The mean nearest-neighbour distance of Si5Ge (Cm) as a function of biaxial strain in the (001) plane

Target: a mean nearest-neighbour distance of 2.362 Å for Si5Ge (Cm), within 0.003 Å. Setting: biaxial strain in the (001) plane. Method: r2SCAN in VASP. Calculations are available only at -1.2, 0, +1.2 and +2.4 %.

The first run, at 0 %, gives 2.352 Å. Because stretching a crystal usually moves its atoms apart, a result that is too low points to +2.4 %. That setting gives 2.382 Å. The last two runs suggest, by a straight line, about +0.8 %. The closest setting we can use is +1.2 %. It yields 2.368 Å. No setting meets the tolerance. The target of 2.362 Å lies between the results for 0 % and +1.2 %, two neighbouring settings. The closer one is +1.2 %, with 2.368 Å. A straight line between the two results reaches the target near +0.8 %.